Using r2SCAN in VASP 6.6.1, we calculated the minimum direct gap of one candidate at a time, looking among 14 crystals that contain indium for a value of 1.782 eV within 0.090 eV. The table below lists the volume per atom of each candidate, taken from earlier calculations.

```
candidate          volume per atom (Å³)
InP (P4_2/mnm)                    27.12
TaNbIn2O8 (P2)                    12.14
GaInO3 (R3m)                      12.18
GaIn3As2P2 (Pmm2)                 25.58
Al2Ga3InP6 (Cm)                   21.16
AlIn2Sb2As (Pm)                   30.88
Al2GaInSb4 (R3m)                  30.75
InCdAsS (R3m)                     27.06
Al2GaIn5Te8 (C2)                  32.21
Ga2InN3 (P3m1)                    12.80
AlGa2InP4 (Amm2)                  21.57
AlIn3O6 (R3)                      11.57
YSc4InN6 (P2/m)                   12.20
Sc4GaIn3N8 (Pm)                   11.69
```

The choice was guided by earlier results for crystals that contain indium: among them, a larger volume per atom mostly came with a smaller minimum direct gap.

Starting with AlIn2Sb2As, we found a minimum direct gap of 0.302 eV. Since the value was below the target, the search moved to a smaller volume per atom with Al2Ga3InP6, at 21.16 Å³, which gave 1.719 eV. This crystal met the target within the tolerance, and the search ended after two runs.